**Adjustment of biaxial strain in the (0001) plane to reach a specified strain normal to the plane for MoS2 (P6_3/mmc)**

A target strain normal to the plane of -0.58 % for MoS2 (P6_3/mmc), within 0.07 %, is approached by varying the biaxial strain in the (0001) plane, with each run computed using MACE-MPA-0+D3(BJ) in MACE 0.3.16. The accessible settings were limited to -1.6, -0.8, +0.8 and +1.6 %, and no intermediate values were considered.

The first run, at +1.6 %, gives -0.71 %.

+0.8 % was tried next, because the value so far was too low and a crystal that is stretched in a plane usually gets thinner across it. It gave -0.36 %.

No setting meets the tolerance. The neighbouring settings +0.8 % and +1.6 % give results either side of the target of -0.58 %, but neither lies close enough. The nearer is +1.6 %, with -0.71 %, and a straight line between the two results reaches -0.58 % at about +1.30 %.